Finding the biaxial strain in the (110) plane that gives a target volume per atom for YBi2ClO4 (P4/mmm)

Question: at what biaxial strain in the (110) plane does the volume per atom of YBi2ClO4 (P4/mmm) reach 16.440 Å³, within 0.040 Å³? I answered this with PBEsol calculations in VASP. There are no runs outside 0, +0.75, +1.5 and +2.25 %, so intermediate settings cannot be checked.

Starting at 0 % gives 16.317 Å³.
Current result: too low. Stretching a crystal usually gives it more volume, so the correction points one way, and +0.75 % is the next run. It gives 16.519 Å³.
Neither 0 % nor +0.75 % gets within the tolerance, although the two are neighbours and their results enclose 16.440 Å³. Closest: +0.75 % (16.519 Å³). If the value varied linearly between them, the target would be reached at about +0.46 %.